Among 12 films with (11-20) faces that contain silver, one is sought whose work function equals 4.43 eV to within 0.02 eV. Calculations with PBEsol in the unnamed plane-wave code are made for a single candidate at a time. The mean nearest-neighbour distance of each candidate is known from earlier calculations and is listed below.

| candidate | crystal structure | film | mean nearest-neighbour distance (Å) |
|---|---|---|---|
| Al3Ag(11-20) | – | 10 Å, Ag at the surface | 2.7283 |
| Y4InAgHg2(11-20) | R-3m | 7.8 Å | 3.0945 |
| Li4Ag2PbBi(11-20) | R3m | 11.8 Å | 2.7574 |
| Al3Cu3Ag(11-20) | R3m | 6.9 Å | 2.5421 |
| Al2CuAg(11-20) | P-6m2 | 5.7 Å | 2.4910 |
| AgSnBi(11-20) | R-3m | 6.7 Å | 2.7945 |
| Ag6TeO6(11-20) | R-3 | 5.1 Å | 2.0436 |
| AgPtBi2(11-20) | P-3m1 | 8.9 Å | 2.7595 |
| ThAg2(11-20) | P6/mmm | 12.0 Å | 2.9127 |
| Al21Ag5Hg2(11-20) | – | 10 Å, Hg at the surface | 2.7374 |
| CoAg(11-20) | WC type | 6.7 Å | 2.4422 |
| Zn2Al21Ag5(11-20) | – | 10 Å, Zn at the surface | 2.7189 |

Among films with (11-20) faces that contain silver, a larger mean nearest-neighbour distance has mostly gone with a smaller work function in earlier results. This trend is used to choose which candidate to try.

A first calculation, for Zn2Al21Ag5(11-20), returns 4.14 eV. The value falls short of the target, so the next candidate should have a smaller mean nearest-neighbour distance. Al2CuAg(11-20), at 2.4910 Å, gives 4.26 eV. Drawing a straight line through the two latest results gives a mean nearest-neighbour distance of about 2.1681 Å. Ag6TeO6(11-20), with 2.0436 Å, is the nearest of those remaining and gives 5.04 eV. Linear estimate from the last two results: mean nearest-neighbour distance about 2.3935 Å. Closest remaining candidate: CoAg(11-20), at 2.4422 Å. Result: 4.40 eV. On the basis of the search rule and the values obtained, the required mean nearest-neighbour distance lies between 2.0436 Å and 2.4422 Å. None of the candidates not yet calculated has a mean nearest-neighbour distance in this interval, and the search therefore stops here. The nearest value obtained was 4.40 eV, for CoAg(11-20).